The following question is considered: which of 12 crystals of space group I-42m has a transverse speed of sound of 5.7 km/s, within 0.2 km/s? The transverse speed of sound is obtained with HSE06 in VASP 6.6.1, one candidate after another. Earlier calculations provide the mean nearest-neighbour distance for every candidate. These values are collected in the following table.

<table>
<tr><th>candidate</th><th>mean nearest-neighbour distance (Å)</th></tr>
<tr><td>Mg2AlAgSe4</td><td>2.4739</td></tr>
<tr><td>Al4CSN2</td><td>1.9721</td></tr>
<tr><td>AlCd2AgTe4</td><td>2.7075</td></tr>
<tr><td>Al4CN2O</td><td>1.9050</td></tr>
<tr><td>Ca2InAgSe4</td><td>2.6761</td></tr>
<tr><td>Mg2InAgSe4</td><td>2.5918</td></tr>
<tr><td>AlCd2AgS4</td><td>2.3725</td></tr>
<tr><td>Ga2CdSiAs4</td><td>2.4215</td></tr>
<tr><td>Al4SeCN2</td><td>1.9942</td></tr>
<tr><td>AlAgHg2Te4</td><td>2.7083</td></tr>
<tr><td>AlCd2AgSe4</td><td>2.4983</td></tr>
<tr><td>In2CdSiAs4</td><td>2.4703</td></tr>
</table>

For crystals of space group I-42m, a larger mean nearest-neighbour distance has mostly been found to go with a lower transverse speed of sound in earlier results, and the choice of the next candidate is guided accordingly. For the first candidate, AlCd2AgS4, the calculation gives 2.2 km/s. Since the value falls short of the target, a candidate with a smaller mean nearest-neighbour distance is chosen, namely Al4CN2O (1.9050 Å). The calculation yields 5.9 km/s. This crystal is therefore the one that was sought, and the search ends.